The pressure giving HfSnS4 (P-3m1) an effective hole mass of 0.69 mₑ (within 0.01 mₑ) is sought. Each run uses GLLB-SC in GPAW. Before the runs, all structures had been relaxed with PBE+D3(BJ). Runs are available only at 0, 0.5, 1 and 2 GPa.

Run 1, at 2 GPa: 0.63 mₑ. Result of the first run is below the target. That run already sat at the limit of the range, so the search can only move one way. 0.5 GPa gives 0.75 mₑ. From a linear fit to the last two runs, target near 1.25 GPa. Closest setting 1 GPa gives 0.69 mₑ. That meets the tolerance. No further runs needed.

All runs described above, in the order they were made:

```
pressure (GPa)  hole mass (mₑ)
2                         0.63
0.5                       0.75
1                         0.69
```